The aim was to identify, among 9 films that contain arsenic, a crystal whose electron affinity equals 3.585 eV to within 0.050 eV. Calculations at the RPBE level were run with SIESTA for one candidate at a time. The crystal structures had been relaxed beforehand with PBEsol. The band gap of each candidate is known from earlier calculations and is listed below.

```
candidate,crystal structure,film,band gap (eV)
Al5AsP2N2(11-20),R3m,5.4 Å,0.6
GaInAs2(11-20),R3m,4.2 Å,1.8
AlGa3In2As6(10-10),P31m,6.1 Å,0.9
Al3As2P(100),I-4m2,4.0 Å,2.0
Ga3As2P(10-10),P6_3mc,10.2 Å,1.1
AlGa2SbAs2(100),Imm2,4.1 Å,1.2
In4AsP2N(11-20),R3m,8.1 Å,0.9
AlIn2AsP2(11-20),P3m1,6.1 Å,0.6
Li2AlAuAs2(11-20),R3m,4.3 Å,1.9
```

Earlier results for films that contain arsenic show that those with a larger band gap mostly have a smaller electron affinity. This is used to guide the choice of candidates.

1. A first calculation for Al5AsP2N2(11-20) gave 4.381 eV.
2. The value exceeds the target. Accordingly, AlGa2SbAs2(100), whose band gap is larger at 1.2 eV, was calculated next and yielded 3.489 eV.
3. Drawing a straight line through the previous two results pointed to a band gap of about 1.1 eV. Among those left, Ga3As2P(10-10) (1.1 eV) was closest. Its result was 3.572 eV.

This crystal meets the tolerance and is recorded as the result of the search, which required three runs.